This search asks which of 11 crystals of four elements has a formation energy of -1.93 eV/atom to within 0.07 eV/atom. Candidates are calculated one by one with PBEsol, using VASP. The table below lists the mean nearest-neighbour distance of each candidate, taken from earlier calculations.

```
candidate           mean nearest-neighbour distance (Å)
NaLi2LaSb2 (P-3m1)                                2.907
BaSr3Ni4O8 (Imm2)                                 2.043
GaInCd3O6 (R3m)                                   2.143
HfNbPb2O6 (I4mm)                                  2.142
ZrTaNb4N6 (Cm)                                    2.212
YSc2GaN4 (Cmmm)                                   2.216
SrTaZn4Sb4 (P2/m)                                 2.753
HfTiCu2Ge2 (Cmmm)                                 2.552
Sr2HfSnS6 (P-3m1)                                 2.650
K3NaS2O8 (P-3m1)                                  1.806
NaAgPtH4 (I-4m2)                                  1.859
```

For crystals of four elements, earlier results suggest that the mean nearest-neighbour distance and the formation energy tend to rise together. That helps in choosing which candidate to try. The first candidate is NaLi2LaSb2, and its formation energy comes out as -0.84 eV/atom. This is too high, so we go to a crystal with a smaller mean nearest-neighbour distance: YSc2GaN4, whose mean nearest-neighbour distance is 2.216 Å. It gives -1.48 eV/atom. Since the value is too high, we move to BaSr3Ni4O8, which has a smaller mean nearest-neighbour distance (2.043 Å). The result is -1.91 eV/atom. With -1.91 eV/atom, BaSr3Ni4O8 meets the target of -1.93 eV/atom, after three runs.